The target is a density of 4.116 g/cm³ with a tolerance of 0.100 g/cm³, among 12 crystals that contain boron. Calculations use PBE+D3 in CP2K, one candidate at a time.

The mean atomic mass of each candidate is already known:

| candidate | mean atomic mass (u) |
|---|---|
| InBPN (P3m1) | 42.7 |
| Al3BSb2As2 (Pmm2) | 60.6 |
| AlBSbAs (R3m) | 58.6 |
| GaBSbP3 (P3m1) | 49.2 |
| In2BAsP2 (I-4m2) | 62.9 |
| AlBPN (P3m1) | 20.7 |
| BaSrLi2B6S12 (P1) | 31.3 |
| B4SbAs3 (P-43m) | 48.7 |
| Ga2BP3 (P3m1) | 40.5 |
| GaBPN (P3m1) | 31.4 |
| AlBP2 (P3m1) | 24.9 |
| BSb (zinc blende) | 66.3 |

Among crystals that contain boron, a higher mean atomic mass has mostly gone with a higher density in earlier results, and the search uses this. The first calculation, for In2BAsP2, gives a density of 4.885 g/cm³. To bring the value down, the next choice has a lower mean atomic mass: GaBSbP3, with 49.2 u, giving 4.160 g/cm³. This crystal is the one that was looked for, so the search ends after two runs.